The task is to find, among 8 crystals of four elements, one with a volume per atom of 32.157 Å³, within 0.700 Å³. Candidates are calculated one after another with PBEsol in GPAW. The mean atomic mass of each candidate is already known and is listed below.

<table>
<tr><th>candidate</th><th>structure</th><th>mean atomic mass (u)</th></tr>
<tr><td>BaTiCO</td><td>P3m1</td><td>53</td></tr>
<tr><td>HgPb2TeS2</td><td>P3m1</td><td>134</td></tr>
<tr><td>Ca2WTeO8</td><td>I-4</td><td>43</td></tr>
<tr><td>Cs2AgAsBr6</td><td>P4/mmm</td><td>93</td></tr>
<tr><td>GaCuHg2Te4</td><td>I-4</td><td>131</td></tr>
<tr><td>ZrTiCN</td><td>R3m</td><td>41</td></tr>
<tr><td>Si3Ge2SnN8</td><td>Pm</td><td>33</td></tr>
<tr><td>Na2Ga2Te3Se</td><td>Fmm2</td><td>81</td></tr>
</table>

The choice is guided by earlier results for crystals of four elements, in which a higher mean atomic mass mostly goes with a larger volume per atom.

1. First, Na2Ga2Te3Se is calculated, with a result of 26.434 Å³.
2. Since the result is below the target, the next candidate should have a higher mean atomic mass. We choose Cs2AgAsBr6 (93 u), which gives 31.761 Å³.

The result is within the tolerance, so this is the crystal we were looking for.